Finding the pressure that gives SrTi2PbO6 (P4/mmm) the volume per atom we want

The question here is simple: which pressure gives SrTi2PbO6 (P4/mmm) a volume per atom of 11.786 Å³, to within 0.040 Å³? We answer it step by step with PBE calculations in Quantum ESPRESSO. We are limited to a fixed set of settings here, namely 0, 3, 6, 9 and 12 GPa, so no other values can be chosen.

We begin at 0 GPa, which gives 12.351 Å³. So far the value is too high. Since pressure lowers the volume per atom, the next setting to try is 6 GPa, which gives 11.956 Å³. A straight line through the last two runs reaches the target at about 8.6 GPa. The nearest setting available is 9 GPa, which gives 11.782 Å³. The result is close enough to the target value of 11.786 Å³, so no further runs are needed.